The aim was to find the biaxial strain in the (010) plane that brings the minimum direct gap of Ca4GeN4 (P2_1/c) to 1.874 eV, within 0.007 eV. I calculated it with r2SCAN+D3(BJ)-ATM in the unnamed code. For the structures I relied on a prior relaxation with r2SCAN. Only the settings -3, -1.5, 0, +1.5 and +3 % are open to calculation here.

At 0 %, the first run gives 1.840 eV. Since the result is too low and one run cannot show the direction, I ran a second calculation at −3 %. The result is 1.890 eV. Drawing a straight line through the last two points puts the target at about −2.0 %. At −1.5 %, the closest available setting, the result is 1.871 eV. With this result the search is finished, after three runs in total.